Which of 15 crystals that contain germanium has a minimum direct gap of 4.173 eV, within 0.200 eV? We calculate the minimum direct gap for one candidate at a time with LAK in VASP. PBEsol was used for the relaxation that preceded these calculations. We already have the mean atomic mass for all candidates. The table lists it.

\begin{tabular}{lrr}
\hline
candidate & structure & mean atomic mass (u) \\
\hline
Ge2OF5 & C2/m & 32.0 \\
Si7Ge2Sn & R3m & 46.1 \\
Si5Ge5SnC & Cm & 52.9 \\
Zr3GeO8 & Cmmm & 39.5 \\
GeSnTe2 & Cm & 111.6 \\
Ti5Pt5Si2Ge3 & R3m & 99.3 \\
BaGe2PbO6 & P4/mmm & 58.6 \\
Hf3Ge3N8 & P-6 & 61.8 \\
BaZrGe2O7 & Imma & 44.2 \\
Si5Ge & I-4m2 & 35.5 \\
ZnGeN2 & Pna2\_1 & 41.5 \\
Sc4GeO8 & C2/m & 29.3 \\
Si9Ge & Cm & 32.5 \\
SiGeO4 & P2\_1/c & 27.5 \\
Hf2SiGeO8 & I-4m2 & 48.8 \\
\hline
\end{tabular}

Earlier results on crystals that contain germanium show mean atomic mass and minimum direct gap moving in opposite directions in most cases. So a higher mean atomic mass points to a smaller minimum direct gap.

The first candidate is BaGe2PbO6. Its minimum direct gap comes out as 0.498 eV.

The value is too low. Next comes SiGeO4, whose mean atomic mass is lower, at 27.5 u. It gives 4.102 eV.

So this crystal is the one. The search took two runs.